Among 10 crystals that contain gallium, a crystal with a minimum optical phonon frequency of 170.15 cm⁻¹ is sought, within a tolerance of 3.00 cm⁻¹. Each candidate is calculated in turn, with PBEsol in ABINIT. The mean atomic mass of each candidate, known beforehand, is given in the table below.

```
candidate  structure  mean atomic mass (u)
AlGa2As3       I-4m2                  65.2
AlGaSbP         Pmm2                  62.4
ScGaN2        P4/mmm                  35.7
AlGaSbP         P3m1                  62.4
GaAuO2          R-3m                  74.7
Al2GaInN4      P-42m                  36.8
YAl2GaN4       P-42m                  33.6
GaBP2           P3m1                  35.6
GaBP2            R3m                  35.6
Al2GaAs2P         Cm                  50.8
```

Previous results for crystals that contain gallium point to an opposing tendency, namely that a higher mean atomic mass mostly accompanies a lower minimum optical phonon frequency. This informs the choice.

1. First, AlGaSbP (Pmm2) was calculated, giving 75.17 cm⁻¹.
2. Too low. Following the rule of thumb, YAl2GaN4 was chosen next for its lower mean atomic mass of 33.6 u, and it gave 169.15 cm⁻¹.

This identifies the crystal in question, and no further candidates were examined.